Biaxial strain in the (0001) plane needed for the target mean nearest-neighbour distance of Sc2GaN3 (P-3m1)

At which biaxial strain in the (0001) plane does the mean nearest-neighbour distance of Sc2GaN3 (P-3m1) come to 2.1785 Å, within 0.0010 Å? We answer this with PET-OMAD-S calculations in UPET. Only the settings -1, -0.5, 0, +0.5 and +1 % are available for runs.

Starting at 0 % gives 2.1837 Å. So far the result is too high, and stretching a crystal usually moves its atoms apart. The search therefore moves to -1 %, giving 2.1722 Å. A straight line through the last two runs reaches the target at about -0.45 %. The nearest available setting, -0.5 %, gives 2.1779 Å. The result meets the target of 2.1785 Å within tolerance, and the search is complete.